The minimum optical phonon frequency of crystals that contain carbon and the closest match to a target

A minimum optical phonon frequency of 159 cm⁻¹, within 6 cm⁻¹, is the target for a search among 10 crystals that contain carbon. The calculations use GFN1-xTB in tblite, one candidate after another. The mean atomic mass of each candidate is already known:

| candidate | mean atomic mass (u) |
|---|---|
| Si3SnC4 (Cm) | 31.38 |
| Ge2C (P-3m1) | 52.42 |
| Ge3C (P6_3mc) | 57.48 |
| Ti3VC4 (I4/mmm) | 30.32 |
| TiSi3C4 (Amm2) | 22.52 |
| ZrSi3C4 (Amm2) | 27.94 |
| Si5Ge4SnC2 (Cm) | 47.81 |
| HfSi3C4 (Amm2) | 38.85 |
| Ti5C2N3 (C2/m) | 30.54 |
| Si3Ge3PbC (Pmm2) | 65.17 |

The search is guided by a trend seen in earlier results for crystals that contain carbon: where the mean atomic mass is higher, the minimum optical phonon frequency is mostly lower. The search starts with Ge3C, which gives 45 cm⁻¹. This is too low, so the next candidate has a lower mean atomic mass: Si3SnC4, at 31.38 u. It gives 134 cm⁻¹. The last two results, joined by a straight line, call for a mean atomic mass near 24.05 u. Among those left, TiSi3C4 (22.52 u) is closest. It gives 162 cm⁻¹. Its result meets the target of 159 cm⁻¹ within the tolerance, and the search among the crystals ends.